**A worked example: strain along [010] under uniaxial stress and the density of Nb3MoN4 (Pmm2)**

The task is to find the strain along [010] under uniaxial stress at which Nb3MoN4 (Pmm2) has a density of 8.273 g/cm³. A result within 0.010 g/cm³ counts. We use r2SCAN in VASP. The answer must come from the settings we can actually run. Those are 0, +1.5, +3 and +4.5 %, and only those.

Run one, at +3 %, gives 8.237 g/cm³.

Physics tells us that stretching a crystal usually lowers its density. The value is too low, so we step to 0 %. The result is 8.386 g/cm³.

The target lies between the results at 0 % and +3 %. So we try +1.5 %, which lies between them. It gives 8.312 g/cm³.

So the available settings are not fine enough. The target of 8.273 g/cm³ falls between the results for +1.5 % and +3 %, two neighbours, and both miss. The closer result is for +3 %: 8.237 g/cm³. A linear estimate places the target at about +2.3 %.